Aim: among 12 crystals that contain selenium, find one with an effective electron mass of 1.754 mₑ, within 0.070 mₑ. Candidates are calculated one by one with PBE in Quantum ESPRESSO. Geometries come from an earlier relaxation with PBEsol.

Earlier calculations give the following minimum direct gap for the candidates.

| candidate | structure | minimum direct gap (eV) |
|---|---|---|
| Pb2SeS | P-4m2 | 0.9 |
| GaAgTeSe | Cc | 0.3 |
| BeCd2Se3 | P3m1 | 1.0 |
| Mg2Cd4SeS5 | P3m1 | 1.0 |
| Al4SeS3 | Pm | 1.9 |
| Zn4SeS3 | Pm | 1.9 |
| Cs4TiSe4 | P-43m | 2.2 |
| Rb4TiSe4 | P-43m | 2.3 |
| AuAsP2Se7 | C2 | 0.7 |
| La8Te3Se3N4 | Pm | 0.7 |
| Zn2Cd4SeS5 | P3m1 | 0.8 |
| ZnCd3Se2S2 | Pm | 0.9 |

Among crystals that contain selenium, those with a larger minimum direct gap have mostly had a larger effective electron mass in earlier results. The choice follows this trend. For Zn2Cd4SeS5, calculated first, the result is 0.122 mₑ. Being below the target, this result points to a crystal with a larger minimum direct gap. Rb4TiSe4, whose minimum direct gap is 2.3 eV, gives 1.756 mₑ. That matches the target within tolerance. The search ends with this crystal.